The work function of WN (WC type) depends on the thickness of a film with (11-20) faces. We look for the thickness of a film with (11-20) faces that gives 4.563 eV, within 0.004 eV. For this we run r2SCAN calculations in VASP. The runs are limited to 5.7, 7.1, 8.5 and 10 Å.

The first setting tried is 7.1 Å. It yields 4.540 eV. We are below the target. With one run, the trend is unknown. The next run is at 8.5 Å and gives 4.493 eV. The result drifted from the target. So we turn around and run at 5.7 Å. It gives 4.561 eV. This result matches 4.563 eV within the tolerance. So the search is complete.

Here are all of these runs in one table. The first row is the earliest run.

```
thickness (Å),work function (eV)
7.1,4.540
8.5,4.493
5.7,4.561
```